# Search among crystals that contain germanium for a target band gap

Among 17 crystals that contain germanium, one with a band gap of 2.3 eV, within 0.2 eV, is sought. The band gap is calculated for one candidate after another with WC in GPAW 26.7.0. Prior to these calculations, the structures had been relaxed with PBEsol.

The table below gives the mean atomic mass, which is known beforehand for each candidate.

```
candidate             mean atomic mass (u)
Si2GeSnO8 (Cmm2)                        31
Si3Ge2SnN8 (C2)                         33
TiPtSiGe (Pm)                           86
Ge3PbSe4 (Cm)                           93
Ge3SnO8 (C2/m)                          39
LiGeBO4 (I-4)                           22
Mg4SiGeO8 (F-43m)                       23
Co5NiSi3Ge3 (Imm2)                      55
SiGeN2O (P2_1)                          29
SiGeSn (Imma)                           73
Ge2N2O (Cmc2_1)                         38
CdGeAs2 (I-42d)                         84
Al2Pt9Ge (P-3m1)                       157
V4Co4SiGe3 (P-43m)                      57
VCoGe (half-Heusler)                    61
Mg2SiGeN4 (Pc)                          26
Ge2Sn5C3 (P3m1)                         77
```

It is known from earlier results for crystals that contain germanium that the band gap is mostly smaller when the mean atomic mass is higher. The search is directed accordingly. Co5NiSi3Ge3 is calculated first and yields 0.0 eV. The result falls short of the target, and a candidate with a lower mean atomic mass is therefore chosen, namely LiGeBO4 (22 u). It yields 4.7 eV. From a linear estimate through the last two results, the target corresponds to a mean atomic mass of about 39 u. The closest remaining candidate is Ge3SnO8, with 39 u, which yields 1.2 eV. A straight line through the last two results places the target at a mean atomic mass of about 34 u. Of the remaining candidates, Si3Ge2SnN8 comes nearest (33 u) and gives 2.3 eV. The crystal sought is thus found after four runs.